Out of 14 point defects in crystals that contain arsenic, which has a change in volume per atom of 1.340 %, within 0.200 %? I computed candidates one after another with PET-OMat-S in UPET.

The distance to the site's neighbours of every candidate is already known from previous calculations:

<table>
<tr><th>candidate</th><th>crystal structure</th><th>defect</th><th>mean distance to neighbours (Å)</th></tr>
<tr><td>BaCu2As2</td><td>I4/mmm</td><td>Co-doped, cell of 25 atoms</td><td>2.333</td></tr>
<tr><td>In8As5P3</td><td>P2</td><td>12.5% Sn</td><td>2.680</td></tr>
<tr><td>AlGa3Sb3As</td><td>P3m1</td><td>16.7% Se</td><td>2.595</td></tr>
<tr><td>ZnGeAsP</td><td>R3m</td><td>25% Al</td><td>2.446</td></tr>
<tr><td>TaNbAsP</td><td>Pc</td><td>25% O</td><td>2.465</td></tr>
<tr><td>Al4AsP3</td><td>I-42m</td><td>C-doped, −0.5% biaxial strain in the (001) plane, cell of 32 atoms</td><td>2.024</td></tr>
<tr><td>Mg2CuAgAs2</td><td>P-4m2</td><td>Pb-doped, cell of 24 atoms</td><td>2.914</td></tr>
<tr><td>CdAs2O6</td><td>P-31m</td><td>Si-doped, cell of 27 atoms</td><td>1.804</td></tr>
<tr><td>Al3AsP2</td><td>P3m1</td><td>Si-doped, cell of 24 atoms</td><td>2.440</td></tr>
<tr><td>LiRh2As</td><td>Heusler</td><td>Pt-doped, cell of 32 atoms</td><td>2.606</td></tr>
<tr><td>In2AsP</td><td>Cm</td><td>Cd-doped, cell of 24 atoms</td><td>2.613</td></tr>
<tr><td>Ga2In4As4PN</td><td>C222</td><td>25% S</td><td>2.575</td></tr>
<tr><td>LaNi2As2</td><td>P4/nmm</td><td>12.5% Si</td><td>2.342</td></tr>
<tr><td>TaAs</td><td>I4_1md</td><td>Bi-doped, cell of 36 atoms</td><td>2.776</td></tr>
</table>

For point defects in crystals that contain arsenic, previous calculations show distance to the site's neighbours and change in volume per atom mostly rising together: a larger distance to the site's neighbours, a larger change in volume per atom. The choice follows from that.

The first candidate is Bi-doped TaAs, with a change in volume per atom of 1.714 %. Since the value is too high, the next candidate is In8As5P3 with 12.5% Sn, whose distance to the site's neighbours is smaller (2.680 Å). Result: 1.250 %. This crystal fits, so the search stops.